Which of 13 crystals of three elements has a density of 3.35 g/cm³, within 0.20 g/cm³? We calculate the density with SevenNet-0 in SevenNet, one candidate at a time. The table below gives the known mean atomic mass of each candidate.

```
candidate	mean atomic mass (u)
Al2CuIr (P3m1)	77.43
CsTlF3 (cubic perovskite)	78.86
ZnSiO3 (Ibam)	28.29
Cd3HgTe4 (Pm)	131.03
LiTaO3 (P4/mbm)	47.18
Nb2CO (Imm2)	53.46
In7Ag4Sb (R3m)	113.08
Hf2CoCu (P4/mmm)	119.86
HfMoO4 (P2_1/c)	56.41
ZrVSi4 (P2/c)	42.42
CaCN2 (R-3m)	20.03
HgSO4 (Pmn2_1)	49.44
HfNbCl6 (Fm-3m)	60.51
```

The choice of candidates draws on earlier results for crystals of three elements: within this group, a higher density mostly accompanies a higher mean atomic mass. We take LiTaO3 first and obtain a density of 6.75 g/cm³. The value lies above the target. We therefore choose CaCN2, with a lower mean atomic mass of 20.03 u, and obtain 2.24 g/cm³. The last two results, joined by a straight line, point to a mean atomic mass of about 26.71 u. Of the candidates left, ZnSiO3 (28.29 u) comes closest, and its calculation returns 3.25 g/cm³. This crystal matches the target 3.35 g/cm³ and ends the search after three runs.